### Search among crystals that contain platinum for a target shear modulus

This entry searches 10 crystals that contain platinum for a shear modulus of 52.22 GPa within 1.00 GPa. Each candidate is calculated in turn with PET-OMAD-S in UPET 0.3.1. For each candidate, the volume per atom is known from earlier calculations:

```
candidate,structure,volume per atom (Å³)
Zr4Pt7Ge6,Im-3m,16.5
Al3Pt,P-6m2,15.6
InPt4Sb,C2/m,19.1
Ta5Pt3Si8,Pm,14.9
PtSi,NiAs type,15.7
PdPtSi,Amm2,14.1
Al4CuPt,R-3m,16.4
TiPd2PtSi3Ge,Pm,15.1
PdPt3Ge4,Pm,16.1
LiAgPtSn,F-43m,16.3
```

Among crystals that contain platinum, a larger volume per atom has mostly gone with a lower shear modulus in earlier results. The choice of the next candidate relies on this, within crystals that contain platinum only.

A first calculation for Al4CuPt yields 43.59 GPa. This is too low, so a crystal with a smaller volume per atom is next: PtSi, with 15.7 Å³. It gives 56.14 GPa. Drawing a straight line through the last two results gives a volume per atom near 15.9 Å³. PdPt3Ge4, with 16.1 Å³, is the closest left and gives 52.55 GPa. The search stops here, since this crystal meets the target. Total: three runs.